### Finding the biaxial strain in the (0001) plane that gives RuMo (WC type) the wanted density

So here's the problem: for RuMo (WC type), what biaxial strain in the (0001) plane gives a density of 11.111 g/cm³, to within 0.030 g/cm³? We'll work it out with PBEsol calculations in GPAW 26.7.0. We can only run the calculation at a fixed set of settings, namely -1.2, 0, +1.2 and +2.4 %.

We start at 0 % and get 11.458 g/cm³. The value so far is too high. We know that stretching a crystal usually lowers its density, so the next setting should lie on the side that corrects this. That points to +1.2 %, which gives 11.275 g/cm³. Using a straight line through the two latest runs, we'd expect the target at about +2.3 %. We run the nearest setting, +2.4 %, and get 11.101 g/cm³. Since this is within the tolerance of the target value, there is no need for another run.